We looked for the share of Os replaced by Ru at which the transverse speed of sound of OsSi (CsCl type) comes to 3.489 km/s, give or take 0.030 km/s. All runs were done with PBEsol in VASP 6.6.1. Runs exist for 0, 25, 50, 75 and 100 % and for no other settings.

Starting at 0 %, we get 3.145 km/s. At the end of the range, the first run gave a value that is too low. That leaves settings on one side only. Next is 25 %, which gives 3.240 km/s. Drawing a straight line through the last two results puts the target near 91 %. The nearest setting we can use is 100 %, with a result of 3.708 km/s. A straight line through the last two runs reaches the target at about 65 %. The nearest available setting is 75 %, which gives 3.499 km/s. This is close enough to the target of 3.489 km/s, and the search ends after four runs.